# Finding a crystal among crystals of space group Cm that has the wanted minimum optical phonon frequency

This entry follows a search through 14 crystals of space group Cm for a minimum optical phonon frequency of 96.77 cm⁻¹, within 3.00 cm⁻¹. Each candidate is calculated in turn with MACE-MPA-0, using MACE. Earlier calculations have already provided the bulk modulus for all candidates. They are:

<table>
<tr><th>candidate</th><th>bulk modulus (GPa)</th></tr>
<tr><td>Al2Cd3SnO8</td><td>141.39</td></tr>
<tr><td>Mg2Zn3CdO6</td><td>112.10</td></tr>
<tr><td>VSb3N5</td><td>61.45</td></tr>
<tr><td>Zn2CdTe2S</td><td>44.75</td></tr>
<tr><td>Ga3InSb4</td><td>46.56</td></tr>
<tr><td>AlIn2TlSbAs3</td><td>47.92</td></tr>
<tr><td>ScNb2AlO8</td><td>151.19</td></tr>
<tr><td>MnFe5Ge2Sn2</td><td>81.67</td></tr>
<tr><td>GeSn3Pb4</td><td>30.39</td></tr>
<tr><td>LuNb2AlO8</td><td>146.39</td></tr>
<tr><td>Al3Ga3PN5</td><td>135.40</td></tr>
<tr><td>LaY3Si6N8O6</td><td>164.84</td></tr>
<tr><td>AlGa2In3N6</td><td>126.19</td></tr>
<tr><td>Sc2SiSnO7</td><td>117.40</td></tr>
</table>

In earlier results for crystals of space group Cm, the ones with a higher bulk modulus have mostly had a higher minimum optical phonon frequency too. We use this to pick the next candidate.

1. We start with VSb3N5, which gives 38.59 cm⁻¹.
2. That is too low, so next comes a crystal with a higher bulk modulus: ScNb2AlO8, at 151.19 GPa. It gives 98.50 cm⁻¹.

That matches the target of 96.77 cm⁻¹, so the search ends here.